Search over biaxial strain in the (001) plane for a chosen strain normal to the plane of KLaTi2O6 (Amm2)

Calculations with vdW-DF-C09 in SIESTA are used to find the biaxial strain in the (001) plane at which KLaTi2O6 (Amm2) has a strain normal to the plane of 0.71 %, within 0.10 %. Calculations can be performed at -2, -1, +1 and +2 % only.

At +2 %, the first run yields −1.30 %. −1 % is chosen next because the value is too low and a crystal that is stretched in a plane usually gets thinner across it. The calculation returns 0.66 %. The result matches the target 0.71 % within the tolerance, so no further runs are needed.